### Searching films that contain oxygen for a wanted ionisation energy

Our candidates are 11 films that contain oxygen. The goal is an ionisation energy of 6.84 eV, within 0.09 eV. Each calculation uses PBE in Quantum ESPRESSO and covers one crystal. The geometry of each crystal was relaxed earlier, using PBEsol.

Here is the band gap of each candidate, as found in earlier calculations.

```
candidate       crystal structure                     film  band gap (eV)
Sn3Se2O4(001)                   –   8 Å, Se at the surface           0.67
MgCd3O4(010)                 Amm2                   13.0 Å           0.56
In2O3(0001)                     –  10 Å, In at the surface           1.51
Ti2SeO3(101)                    –  10 Å, Se at the surface           0.91
AlGa3O6(0001)                   –   9 Å, Al at the surface           3.16
Ga2O3(0001)                  R-3c                    9.0 Å           2.94
GeO2(100)                P4_12_12                    9.9 Å           3.10
Bi2Se2O(100)               P4/nmm                    8.1 Å           0.80
ZrSiO4(001)                     –    8 Å, O at the surface           4.17
Y2Al8O15(0001)                  –   11 Å, Y at the surface           0.53
Ge3S2O4(101)                    –    7 Å, S at the surface           1.09
```

Earlier results give us a rule of thumb for films that contain oxygen. When the band gap is larger, the ionisation energy is mostly higher too. This guides which candidate we try.

Our first calculation is for Ti2SeO3(101). It gives 6.34 eV. That is too low. So next we pick a crystal with a larger band gap: Ge3S2O4(101), at 1.09 eV. It gives 6.24 eV. The rule of thumb fails for Ge3S2O4(101). Its result is further from the target. Other things matter besides the band gap. We go on. We are below the target. So we look for a larger band gap. In2O3(0001), at 1.51 eV, gives 6.56 eV. The result is too low. We move to a larger band gap and take Ga2O3(0001) (2.94 eV). It gives 6.89 eV. So the search ends here, after four runs. This is the crystal we wanted.